# Which strain along [100] under uniaxial stress brings the volume per atom of TaNbMoP3 (Amm2) to a set value?

For TaNbMoP3 (Amm2), find the strain along [100] under uniaxial stress that gives a volume per atom of 15.08 Å³, to within 0.01 Å³. You compute each setting with PBEsol in VASP 6.6.1. You can run the calculation only at -2, -1, 0, +1 and +2 %.

You start at 0 % and obtain 15.05 Å³. So far the result is too low. We know that stretching a crystal usually gives it more volume. This tells us which side to search, and the next run uses +1 %, which gives 15.08 Å³. That meets the target within the tolerance. The search ends here, after two runs.